**Screening crystals of three elements by minimum direct gap**

We searched 13 crystals of three elements for a minimum direct gap of 2.10 eV within 0.10 eV, running TM in VASP 6.6.1 on one candidate at a time. The geometries used here came from an earlier relaxation with HSE06. Below is the mean atomic mass of each candidate, which was known before the search.

```
candidate  structure  mean atomic mass (u)
MgZrO3          Imma                 32.71
ZnSiO3           R-3                 28.29
ZnBeTe2        I-42d                 82.40
BiFeO3           R3c                 62.56
AlCuTe2        I-42d                 86.43
NbGaO4          P2/c                 37.77
SrTa2O6        P-31m                 60.61
GaAlP2          P3m1                 39.66
CaSnO3           R-3                 41.36
SrZrO3          Imma                 45.37
Ca2PN3          Cmce                 25.53
GaAlSb2         P3m1                 85.06
Sc6TeO12         R-3                 31.02
```

In earlier results for crystals of three elements, the minimum direct gap was mostly smaller when the mean atomic mass was higher. The candidates were chosen with this in mind. The search began with SrZrO3, at 3.81 eV. This was too high, so the next candidate had a higher mean atomic mass: ZnBeTe2, at 82.40 u. It gave 2.10 eV. This was the crystal being looked for, and the search ended there.